Calculations with PBEsol in VASP, carried out for one candidate at a time, are used to find which of 11 crystals of space group Pm-3m that contain phosphorus has a linear thermal expansion coefficient at 300 K of 12.06 ×10⁻⁶/K within 0.10 ×10⁻⁶/K.

From earlier calculations, the candidates have the following values of formation energy.

| candidate | formation energy (eV/atom) |
|---|---|
| La4PSe3 | −1.948 |
| Y4P3S | −1.855 |
| Y4Sb3P | −1.240 |
| La4PS3 | −2.107 |
| La4Sb3P | −1.268 |
| Sc4SbP3 | −1.299 |
| La4P3Se | −1.727 |
| Y4AsP3 | −1.650 |
| LaSc3P4 | −1.395 |
| La4P3Te | −1.543 |
| Sc4Sb3P | −1.030 |

The choice of candidates rests on a trend seen in earlier results for crystals of space group Pm-3m that contain phosphorus, where a higher formation energy mostly comes with a larger linear thermal expansion coefficient at 300 K. For the first candidate, La4PSe3, the calculation gives 10.04 ×10⁻⁶/K. As the result falls short of the target, the next candidate has a higher formation energy. This is La4P3Te, at −1.543 eV/atom, which gives 10.01 ×10⁻⁶/K. Contrary to the guide, the result for La4P3Te lies further from the target. The formation energy alone does not decide the outcome, so the search proceeds. A result below the target calls for a crystal with a higher formation energy. The next candidate, Sc4Sb3P (−1.030 eV/atom), gives 14.21 ×10⁻⁶/K. Following a straight line through the two most recent results leads to a formation energy near −1.293 eV/atom. The next candidate is therefore Sc4SbP3, at −1.299 eV/atom, giving 10.75 ×10⁻⁶/K. The last two results, taken on a straight line, point to a formation energy of about −1.197 eV/atom. The closest remaining crystal, Y4Sb3P with −1.240 eV/atom, gives 12.06 ×10⁻⁶/K. With its result inside the tolerance, this crystal is the one sought, and no further candidates are examined.